Search among crystals that contain germanium for a target effective electron mass

This page records a search among 10 crystals that contain germanium for an effective electron mass of 0.30 mₑ, within 0.02 mₑ. Each candidate is calculated in turn with PBE+D3(BJ) in VASP. The calculations were done on structures that had previously been relaxed with PBE.

From earlier calculations, the following values of band gap are available for the candidates:

| candidate | band gap (eV) |
|---|---|
| Li2GeO3 (Cmc2_1) | 3.596 |
| Si2GeSnO8 (C2) | 3.295 |
| K4GeCS6 (P-62m) | 1.568 |
| Si3Ge3N8 (Pm) | 2.946 |
| Zn4Si3GeN8 (P1) | 2.606 |
| Zn4SiGe3N8 (P1) | 1.834 |
| GaAuGeTe2Se2 (C2) | 0.298 |
| CsRbGe2Br6 (P4/mmm) | 0.730 |
| Mg2Ge2AsP3 (C2) | 1.306 |
| In4SiGe3O14 (R-3m) | 1.149 |

The candidates were chosen with the help of a trend seen in earlier results for crystals that contain germanium: where the band gap is larger, the effective electron mass is mostly larger as well. Zn4SiGe3N8 is calculated first, and its effective electron mass comes out as 0.21 mₑ. The value lies below the target, and a candidate with a larger band gap is taken: Zn4Si3GeN8 (2.606 eV), which gives 0.29 mₑ. Since the result lies within the tolerance of the target, the search among the crystals is ended here, after two runs.